Picking a crystal by its mean nearest-neighbour distance from crystals of three elements

Which of 11 crystals of three elements has a mean nearest-neighbour distance of 2.15 Å, within 0.03 Å? We calculate the mean nearest-neighbour distance for one candidate at a time, with SevenNet-l3i5 in SevenNet. We already have the mean atomic mass for all of them, as listed below.

\begin{tabular}{lrr}
\hline
candidate & structure & mean atomic mass (u) \\
\hline
BaTiO3 & P6\_3/mmc & 46.64 \\
GaInO3 & I4/mcm & 46.51 \\
Zr3Hf2O10 & I4/mmm & 52.71 \\
BaRuO3 & cubic perovskite & 57.28 \\
Si3GeO8 & C2/m & 23.74 \\
PbZrO3 & R3m & 69.28 \\
MgSiO3 & R-3 & 20.08 \\
TaBiO4 & Cmmm & 75.65 \\
MgGeAs2 & Pna2\_1 & 61.69 \\
Zr3HfO8 & Pmmm & 48.35 \\
Cd4Te3Se & P-43m & 113.93 \\
\hline
\end{tabular}

Earlier results for crystals of three elements show that those with a higher mean atomic mass mostly have a larger mean nearest-neighbour distance. We use this to guide the choice. The calculation for Zr3HfO8, the first candidate, gives 2.21 Å. Since the value is too high, the next candidate has a lower mean atomic mass: GaInO3 with 46.51 u, giving 2.01 Å. This lies below the target. A crystal with a higher mean atomic mass comes next, namely BaTiO3 (46.64 u), and the result is 2.18 Å. That is close enough to the target of 2.15 Å, so this crystal is the answer.